Which of the crystals that contain nitrogen has the density of states near the Fermi level we want

Let's search 10 crystals that contain nitrogen for one whose density of states near the Fermi level comes to 0.32 states/eV per atom, within 0.01 states/eV per atom, calculating one candidate at a time with HSE03 in the unnamed plane-wave code.

The table gives the mean atomic mass for all the candidates, known beforehand.

```
candidate  structure  mean atomic mass (u)
HfTi3CN3       Pm-3m                    47
HfW2N           Cmmm                   140
InCu2N          R-3m                    64
WN           WC type                    99
Zn2InN          R-3m                    65
Zr3HfCN3       Pm-3m                    63
HfTi2N          Cmmm                    72
HfNb3CN3       Pm-3m                    64
HfMo2N          Cmmm                    96
HfTa3CN3       Pm-3m                    97
```

Going by earlier results for crystals that contain nitrogen, those whose mean atomic mass is higher mostly have a density of states near the Fermi level that is higher. That steers the next pick. The first candidate is HfW2N, and it gives 0.57 states/eV per atom. That is too high, so a crystal with a lower mean atomic mass comes next: HfTi2N, with a mean atomic mass of 72 u. It gives 0.32 states/eV per atom. Here we have it: this crystal is the one we wanted.